# Searching among crystals of three elements for a target effective electron mass

The task is to find which of 12 crystals of three elements has an effective electron mass of 1.021 mₑ, within 0.040 mₑ. The effective electron mass is calculated one candidate at a time with rSCAN in VASP 6.6.1. For the crystal structures, a relaxation with another method, PBE, was done first.

We already have the band gap of each candidate from previous calculations. They are:

| candidate | structure | band gap (eV) |
|---|---|---|
| Al4Sb3As | P3m1 | 0.6 |
| SnPbO3 | cubic perovskite | 1.7 |
| InBN2 | R3m | 1.0 |
| Li4GeS4 | Cmcm | 2.4 |
| CsPbBr3 | cubic perovskite | 2.1 |
| HfTiO4 | I-4m2 | 2.5 |
| MgCd4O5 | R3m | 0.3 |
| GdScO3 | P3m1 | 3.8 |
| Ga2SiO5 | Pnma | 3.8 |
| Al5As2P3 | R3m | 1.7 |
| HfSnO4 | P2/c | 3.8 |
| TiSiO4 | F-43m | 4.4 |

For crystals of three elements, earlier results suggest a trend: the band gap and the effective electron mass tend to rise together, so those with a larger band gap mostly have a larger effective electron mass. This guides which one to pick. Starting with Al5As2P3, the calculated effective electron mass is 0.331 mₑ. That is too low, so the next candidate should have a larger band gap: HfTiO4, with a band gap of 2.5 eV. It gives 0.872 mₑ. The value is too low. Going to a larger band gap leads to GdScO3 at 3.8 eV, which gives 1.045 mₑ. That is close enough to 1.021 mₑ, so the search stops with this crystal.